At what strain along [11-20] under uniaxial stress does the transverse strain of In2Se3 (P6_1) reach 0.9 %, to within 0.1 %? This is answered with a series of MACE-MPA-0+D3(BJ) calculations in MACE. Runs are possible at -2.4, -1.2, +1.2 and +2.4 % and at no other setting.

At -1.2 %, the initial run yields 0.4 %. At this point the result is too low. It is known that a crystal that is stretched in one direction usually shrinks across it, so the search moves to -2.4 %, obtaining 0.9 %. That is within the tolerance of the target value, and no further runs are needed.